### Pressure and the band gap of GeSn2N4 (Pm)

We seek the pressure that brings the band gap of GeSn2N4 (Pm) to 0.535 eV, within 0.006 eV, using PBEsol calculations in the unnamed code. Given: calculations can be carried out at 0, 2, 4 and 6 GPa and at no intermediate or further setting.

Run 1 (4 GPa): 0.575 eV. The result exceeds the target. To find the direction, a second run is made at 0 GPa, giving 0.481 eV.

The last two runs, joined by a straight line, put the target near 2.3 GPa. Run at 2 GPa, the closest available: 0.537 eV. This is close enough to the target, and the search ends here after three runs.